Which share of Zn replaced by Cd gives HgZnTe2 (Cm) a lattice parameter c of 7.398 Å, within 0.010 Å? Each run is a Stillinger-Weber calculation in LAMMPS 22 Jul 2025. Runs are limited to 0, 33.3, 66.7 and 100 %.

At 0 % the calculation gives 7.248 Å. First run at an extreme setting: the value is too low. All remaining settings lie on one side of it. Next is 66.7 %, with a result of 7.397 Å. That lies close enough to the target of 7.398 Å, and the search stops here after two runs.